The question is which of 12 crystals that contain zinc has an effective hole mass of 0.769 mₑ, within 0.050 mₑ. I calculate the effective hole mass for one candidate at a time with PBEsol in Quantum ESPRESSO 7.5. Before starting, I collect the known minimum direct gap of each candidate from earlier calculations in a table.

```
candidate,structure,minimum direct gap (eV)
Zn4HgTe5,R3m,0.4
ZnPbO2,P4/nmm,1.2
Mg3Zn2CdSe6,P3m1,1.2
Zn2HgSe2S,I-4m2,0.4
ZnCdW2O8,P2,2.9
ZnIn2S4,spinel,1.4
MgZn2Te3,P3m1,1.3
NaZnBO3,C2/c,3.0
ZnPb3Se4,P3m1,1.2
MgZnAl4Te8,F-43m,0.8
Zn5Se4S,I-4m2,1.3
ZnF2,P3_121,3.8
```

I guide the choice by a trend seen in earlier results for crystals that contain zinc: those with a larger minimum direct gap mostly have a larger effective hole mass.

1. The first candidate is ZnCdW2O8, which gives 1.052 mₑ.
2. Since the result exceeds the target, I choose ZnIn2S4, with a smaller minimum direct gap of 1.4 eV. It yields 0.936 mₑ.
3. The value is above the target. I move to ZnPbO2, whose minimum direct gap is smaller (1.2 eV), and obtain 0.783 mₑ.

With this crystal the target is met, and I end the search after three runs.